**A crystal with a chosen band gap among crystals that contain gallium**

I ask which of 11 crystals that contain gallium has a band gap of 1.378 eV, within 0.100 eV, and calculate the band gap for one candidate at a time with PBEsol in FLEUR MaX-R8.1. The structures used here had been relaxed beforehand with PBE, not with the method of the calculations themselves.

For every candidate I already have the mean atomic mass, as the following table shows.

```
candidate   structure  mean atomic mass (u)
GaInO3            R-3                    47
ScGaCu2O4       P-31m                    38
ScGaIn2O6       P-6m2                    44
GaN         NiAs type                    42
GaIn4SbAs4       I4mm                    95
Y2AlGaO6          R-3                    37
LuAlGa2O6          R3                    44
AlGaIn2O4       P-3m1                    49
Ga2InSb3       P6_3mc                   103
GaInAg9Bi        P3m1                   114
Sc2AlGaAs4     P4/mmm                    61
```

Earlier results for crystals that contain gallium show that those with a higher mean atomic mass mostly have a smaller band gap, and I use this to guide the choice.

For Sc2AlGaAs4, the first candidate, the result is 0.000 eV. To bring the value up I take Y2AlGaO6, whose mean atomic mass of 37 u is lower. It yields 4.626 eV. Drawing a straight line through the two latest results, I expect the target at a mean atomic mass of roughly 54 u. Among those left, AlGaIn2O4, at 49 u, is nearest, and I obtain 0.000 eV. That is too low, so I turn to a crystal with a lower mean atomic mass: ScGaCu2O4, whose mean atomic mass is 38 u. It gives 1.410 eV. So this is the crystal the search was meant to find.